We look for a band gap of 3.14 eV, within 0.20 eV, among 10 crystals that contain yttrium. The candidates are calculated one after the other with PBEsol, run in Quantum ESPRESSO. Earlier calculations give the mean nearest-neighbour distance of each candidate. The table below lists these values.

```
candidate,mean nearest-neighbour distance (Å)
LaYH2O4 (Pm),1.643
SrY2TiO6 (R32),2.023
YNbCu2Si4 (P4mm),2.508
La2YSc3O9 (P3m1),2.209
CaYMg4 (P-6m2),3.169
Y2GaInO6 (P-6m2),2.057
YFeS3 (cubic perovskite),2.414
YNbO4 (P-1),1.982
YAsO3 (R3m),1.881
YSc2In2N5 (I4mm),2.255
```

In earlier results for crystals that contain yttrium, crystals with a larger mean nearest-neighbour distance mostly show a smaller band gap. The choice of candidate follows this trend. The first candidate is YAsO3, which gives 4.17 eV. The value is above the target. We therefore choose La2YSc3O9, which has a larger mean nearest-neighbour distance of 2.209 Å, and obtain 3.01 eV. La2YSc3O9 meets the target with 3.01 eV. The search ends after two runs.